### Tuning the density of NbP (I4_1md) by means of the share of P replaced by As

This workflow searches for the share of P replaced by As that brings the density of NbP (I4_1md) to 7.00 g/cm³ (tolerance 0.07 g/cm³). Each run is a PBEsol calculation in VASP 6.6.1. Only the settings 0, 25, 50, 75 and 100 % are available for runs in this workflow.

The search begins with a run at 50 %. The result is 7.41 g/cm³.

Too high. A single run cannot indicate the direction of change, so we try 25 % next, which gives 7.03 g/cm³.

This lies within the tolerance, so the search ends.